This experiment searches 10 crystals of space group P-3m1 for an effective electron mass of 0.566 mₑ, with a tolerance of 0.020 mₑ. The effective electron mass of each candidate is obtained separately with r2SCAN in the unnamed plane-wave code.

The band gap of each candidate is known from earlier calculations and is listed below.

\begin{tabular}{lr}
\hline
candidate & band gap (eV) \\
\hline
LaSc2BiO6 & 1.807 \\
ScAlCu2O4 & 2.202 \\
SrPbO2 & 1.226 \\
ScAlAg2O4 & 2.001 \\
K3NaSe2O8 & 4.704 \\
La2LuAl3O9 & 3.872 \\
Ba3Nb2ZnO9 & 3.363 \\
CaCu2S2 & 1.621 \\
YIn2N3 & 1.365 \\
CdPb2SeS2 & 0.908 \\
\hline
\end{tabular}

For crystals of space group P-3m1, previous results show that the effective electron mass is mostly larger where the band gap is larger. The next candidate is chosen with this in mind.

1. YIn2N3 is calculated first, giving an effective electron mass of 0.150 mₑ.
2. The result falls short of the target. The next candidate therefore has a larger band gap: La2LuAl3O9 (3.872 eV), which gives 0.528 mₑ.
3. Since the value lies below the target, K3NaSe2O8 is chosen for its larger band gap of 4.704 eV. Its result is 0.559 mₑ.

That identifies the crystal in question, and the search stops here.